This entry seeks the biaxial strain in the (001) plane at which HfSiO4 (I4_1/amd) has a density of 6.93 g/cm³. A deviation of 0.01 g/cm³ is accepted. The runs use HSE06 in VASP. Runs are available only at the following settings: -1, -0.5, 0, +0.5 and +1 %.

The search starts at 0 %. The value there is 7.02 g/cm³. It is known that stretching a crystal usually lowers its density. The value reached so far is too high. The next run therefore uses +0.5 %. Its result is 6.97 g/cm³. A straight line through the last two runs reaches the target at about +0.90 %. The nearest available setting is +1 %. It gives 6.93 g/cm³. The result matches the target of 6.93 g/cm³ within the tolerance. The search stops after three runs.